Worked exercise: using PBE in SIESTA, determine the pressure for which the volume per atom of NbN (WC type) equals 10.815 Å³ to within 0.008 Å³. The calculations can be carried out only at the following settings: 0, 1.5, 3 and 4.5 GPa.

Starting at 0 GPa, the result is 10.970 Å³. As the current value is too high and pressure lowers the volume per atom, the search moves to 3 GPa. This gives 10.871 Å³.

The straight line through the last pair of points crosses the target at about 4.7 GPa, so the next run is at 4.5 GPa, the nearest setting. It yields 10.820 Å³. The value is now close enough to 10.815 Å³, and no further runs are needed.